# Screening crystals of space group Cm for a chosen Young's modulus

The question was which of 13 crystals of space group Cm came to a Young's modulus of 207.4 GPa, within 10.0 GPa. Candidates were calculated one after the other with PET-OMAD-S in UPET 0.3.1. The volume per atom of each candidate was already known from earlier calculations:

| candidate | volume per atom (Å³) |
|---|---|
| ScGa2In3N6 | 13.9 |
| Ta2NbMoC4 | 10.8 |
| GaB5As3N3 | 10.5 |
| YGaN2 | 14.1 |
| Al2Ga3As2P3 | 21.2 |
| AlGa3O6 | 10.3 |
| In8AsP7 | 25.9 |
| Ti4Al3Mo | 15.8 |
| In4SbAs2P | 29.0 |
| InB2N3 | 10.6 |
| ScAl2InN4 | 12.6 |
| SiPb2C | 21.3 |
| TaVWP3 | 14.2 |

Among crystals of space group Cm, a larger volume per atom had mostly gone with a lower Young's modulus in earlier results. The search was steered by this.

The search began with ScAl2InN4. Result: 173.3 GPa. Too low, so a crystal with a smaller volume per atom was taken next: InB2N3 (volume per atom 10.6 Å³). It gave 169.2 GPa. Contrary to the guide, InB2N3 gave a result further from the target, which showed that the volume per atom was not all that counted. Search continued. Since the value was too low, the next candidate needed a smaller volume per atom. AlGa3O6, at 10.3 Å³, was run and gave 207.0 GPa. The search ended with AlGa3O6, whose result of 207.0 GPa met the target. Total: three runs.